Tuning the density of Al2CdSe4 (I-4) by biaxial strain in the (001) plane

I want to know at what biaxial strain in the (001) plane the density of Al2CdSe4 (I-4) comes to 4.57 g/cm³, within 0.01 g/cm³, and I determine this from SevenNet-0+D3(BJ) calculations run in SevenNet 0.13.0. My runs are limited to -0.8, 0, +0.8 and +1.6 %.

At 0 % the result is 4.54 g/cm³. It is known that stretching a crystal usually lowers its density. The value I have is too low, so I stepped to -0.8 % on the appropriate side and obtained 4.57 g/cm³. That is within tolerance, so I stopped there.